We determine, with PBEsol calculations in Quantum ESPRESSO 7.5, the share of S replaced by Se that brings the ionisation energy of HfS2 (single layer) to 6.79 eV within 0.03 eV. Calculations are available only at 0, 16.7, 83.3 and 100 %.

A first calculation at 100 % gives 6.37 eV. The first run sat at the limit of the available settings and fell short of the target. The next run, with 16.7 %, gives 6.79 eV. The result lies within the tolerance, so the search stops here.